At which share of Hf replaced by Zr does the mean nearest-neighbour distance of CaHfN2 (R-3m) reach 2.3081 Å, to within 0.0030 Å? Calculations with r2SCAN in the unnamed code answer the question. The available runs cover 0, 33.3, 66.7 and 100 % and nothing in between.

Starting from 0 %, the calculation gives 2.2966 Å. The search began at one boundary of the settings, where the value proved too low. Moving to the only side left, it tries 66.7 % and finds 2.3028 Å. The direction was right, but the step was too short. A run at 100 %, further along, yields 2.3158 Å. None of the settings works. The target of 2.3081 Å lies between the values from 66.7 % and 100 %, adjacent settings that both fall outside the tolerance. Of these, 66.7 % is closer, with 2.3028 Å. Interpolating linearly, the target corresponds to about 80 %.